Goal: find the share of Nb replaced by Ta at which the density of HfNb3O8 (Pmmm) reaches 6.787 g/cm³, within 0.200 g/cm³. Calculated with r2SCAN in VASP. Settings are limited to 0, 33.3, 66.7 and 100 %. Other values cannot be run.

First run at 33.3 %: 7.769 g/cm³. Too high. One run does not show which way to go. Second run at 0 %: 6.752 g/cm³.

This is within the tolerance of the target. The search ends. Interpolating between runs, exactly 6.787 g/cm³ would come at about 1.1 %.